### Target energy above the undeformed crystal for CsPbCl3 (cubic perovskite): search over biaxial strain in the plane normal to [001]

For CsPbCl3 (cubic perovskite), we look for the biaxial strain in the plane normal to [001] at which the energy above the undeformed crystal equals 7.2 meV/atom to within 0.6 meV/atom. Each run uses PBEsol in the unnamed plane-wave code. We can run the calculation at +0.6, +1.2, +1.8, +2.4 and +3 %, but not at any other setting.

The search begins at +1.2 %, which gives 2.0 meV/atom. So far the result is too low. It is known that the energy rises as the crystal is deformed further. This points to +1.8 % as the next setting, which yields 4.3 meV/atom. The change was in the right direction but too small. The next run, at +2.4 %, yields 7.5 meV/atom. With this, the target is met and the search is complete.